Among 13 films with (010) faces, we look for one whose minimum direct gap equals 1.52 eV to within 0.09 eV. The minimum direct gap is calculated with PBEsol in VASP, one candidate after another. The following table summarises the mean nearest-neighbour distance for all candidates, as obtained in earlier calculations.

\begin{tabular}{lrrr}
\hline
candidate & crystal structure & film & mean nearest-neighbour distance (Å) \\
\hline
Al2AsP(010) & Pmc2\_1 & 6.8 Å & 2.38 \\
Al2GaIn2P5(010) & Cm & 4.0 Å & 2.34 \\
NaLiSb2Se4(010) & Cm & 14.3 Å & 2.63 \\
Al2GaInSb4(010) & Cm & 8.8 Å & 2.67 \\
Ta2O5(010) & – & 13 Å, O at the surface & 1.93 \\
Ca2ZrSnS6(010) & P2\_1/c & 14.0 Å & 2.53 \\
ZrGeO4(010) & P2\_1/c & 7.0 Å & 1.87 \\
LaLuY2O6(010) & – & 8 Å, Lu at the surface & 2.15 \\
ScAlN2(010) & Pmmn & 6.5 Å & 2.08 \\
AlIn2As2P(010) & Imm2 & 6.2 Å & 2.52 \\
AlGa3Sb4(010) & Cm & 8.7 Å & 2.64 \\
BiSbTe2S(010) & Pm & 14.7 Å & 2.73 \\
Zn4SeS3(010) & Cm & 5.8 Å & 2.28 \\
\hline
\end{tabular}

Our choice is guided by earlier results for films with (010) faces, in which a larger mean nearest-neighbour distance mostly went along with a smaller minimum direct gap.

We start with AlIn2As2P(010), whose minimum direct gap comes out as 0.90 eV. Since the value is too low, the search turns to a smaller mean nearest-neighbour distance, choosing Al2GaIn2P5(010) (2.34 Å). It gives 2.06 eV. By a linear estimate from the last two results, the target should lie at a mean nearest-neighbour distance of about 2.42 Å. The candidate left that comes nearest is Al2AsP(010), with 2.38 Å, and its result is 1.54 eV. The result lies close enough to the target of 1.52 eV, and this crystal is therefore the one sought.